At which strain along [11-20] under uniaxial stress does the volume per atom of GeBi3SbTe7 (P3m1) reach 32.60 Å³, within 0.03 Å³? Calculations with rev-vdW-DF2 in VASP answer this. Runs are possible only at -2.4, -1.2, 0, +1.2 and +2.4 %.

The search begins at -1.2 %, with a result of 32.76 Å³.

The value so far is too high. Since stretching a crystal usually gives it more volume, the next run moves to -2.4 %, which gives 32.62 Å³.

The target of 32.60 Å³ is met within the tolerance, and the search is complete after two runs.